Problem: at which pressure does the lattice parameter c of HfTiMo2 (P2/m) reach 5.3811 Å, to within 0.0030 Å? We answer this with r2SCAN calculations in VASP. Keep in mind that calculations are available only at 0, 1.5, 3, 4.5 and 6 GPa, so the answer has to be one of these settings.

Starting at 0 GPa, we find 5.4482 Å. So far the result is too high. Recall that pressure usually shortens the lattice parameters. Following that, we try 1.5 GPa next and obtain 5.4309 Å. Fitting a straight line to the last two results suggests 5.8 GPa. Rounding to the nearest available setting, we run 6 GPa and get 5.3826 Å. This meets the target of 5.3811 Å within the tolerance, so no further runs are needed.